# Finding the strain along [110] under uniaxial stress that gives AlAs (zinc blende) a chosen electronic permittivity

This protocol describes a search for the strain along [110] under uniaxial stress at which the electronic permittivity of AlAs (zinc blende) equals 8.253 within 0.006. All runs use r2SCAN in the unnamed plane-wave code. For this question, only the settings -3, -1.5, 0, +1.5 and +3 % are open to us in the runs.

The first run, at 0 %, gives 8.211. That is too low. With one run we cannot tell which way to go, so a second run is made at -3 %. It gives 8.183. A straight line through the last two runs reaches the target at about +4.5 %. The nearest available setting is +3 %, which gives 8.308. At 0 % and +3 % we are on opposite sides of the target, so +1.5 %, which lies between them, comes next. It yields 8.251. With this, the target of 8.253 is met within the tolerance, and the search stops. For reference, interpolation between the runs gives about +1.55 % for exactly 8.253.